Calculations with PBE+D3(BJ) in VASP 6.6.1 are used to find the strain along [010] under uniaxial stress at which the band gap of ZrPtS4 (P2/m) comes to 0.55 eV, within 0.01 eV. The available runs cover -1.2, 0, +1.2 and +2.4 % and nothing in between.

A first run at 0 % returns 0.59 eV. The result lies above the target, and one run cannot tell whether to raise or lower the setting. A second run at +2.4 % probes this and gives 0.51 eV. The last two results, joined by a straight line, suggest about +1.2 %. At +1.2 %, the nearest setting on offer, the value is 0.55 eV. The value meets the target of 0.55 eV within the tolerance. The search is complete after three runs.